**Which of the crystals that contain yttrium reaches the wanted band gap?**

We search 13 crystals that contain yttrium for one with a band gap of 5.891 eV, within 0.200 eV, and calculate each candidate in turn with WC in ABINIT 10.8.3. All structures come from a prior relaxation with PBE. The known mean atomic mass of every candidate appears in the following table.

```
candidate  structure  mean atomic mass (u)
Y2TaNbO8          P2                    48
YTaO4          P-4m2                    56
YAu        CsCl type                   143
YTaNbAlO8         P2                    43
YAl3In4N8         Cm                    46
Y2AsPO8        I-4m2                    34
YCu        CsCl type                    76
Y2HfTiO7        C2/m                    47
YNbO4           P2/c                    41
Y2CuAu       Heusler                   110
Na2YAuCl6      Fm-3m                    54
YAsO4       I4_1/amd                    38
YPO4        I4_1/amd                    31
```

Earlier results for crystals that contain yttrium suggest a rule of thumb. If the mean atomic mass is higher, the band gap is mostly smaller, and this steers the search.

We begin with YTaO4 and obtain a band gap of 2.345 eV. The result is too low. Next comes YPO4, whose mean atomic mass is lower at 31 u, and it yields 5.830 eV. So this crystal is the one we look for, found after two runs.